In this exercise, we search 10 crystals that contain silver for one with a shear modulus of 12.00 GPa, to within 1.00 GPa. Each candidate is calculated separately with WC in SIESTA. The table below lists the formation energy for each candidate, taken from earlier calculations.

| candidate | structure | formation energy (eV/atom) |
|---|---|---|
| InAgSe2 | R-3m | −0.3499 |
| Cu5Ag3 | I4/mmm | 0.1284 |
| InAgS2 | R-3m | −0.4474 |
| AlGaAg2Te4 | I-4 | −0.2003 |
| InAgSeS | R3m | −0.3896 |
| AlAgTe2 | I-42d | −0.2481 |
| LiAg2Br3 | Cmmm | −0.8474 |
| Al2NiAg | R-3m | −0.2439 |
| InTlAg2S4 | I-4 | −0.3357 |
| CuAg3 | Cu3Au type | 0.0803 |

For crystals that contain silver, a higher formation energy mostly goes with a higher shear modulus, according to earlier results. This helps us decide which candidate to try. The first candidate is InAgS2, and its shear modulus comes out as 23.08 GPa. We need a lower result, which points to a lower formation energy. LiAg2Br3, with −0.8474 eV/atom, gives 12.61 GPa. We are within the tolerance now, so the search stops here with this crystal after two runs.